The target is a mean nearest-neighbour distance of 3.533 Å for K2InTl (F-43m), with a tolerance of 0.003 Å. We vary the strain along [110] under uniaxial stress and compute each setting with PBE in VASP 6.6.1. The setup permits runs at -2.4, -1.6, -0.8 and 0 %. No intermediate or further settings enter the calculation.

The first run, at 0 %, gives 3.555 Å.

So far the value is too high. We know that stretching a crystal usually moves its atoms apart. The next run therefore uses −1.6 % and returns 3.513 Å.

A straight line through the last two runs reaches the target at about −0.84 %. The nearest available setting is −0.8 %, and it gives 3.533 Å.

This lies within the tolerance, and the search ends after three runs.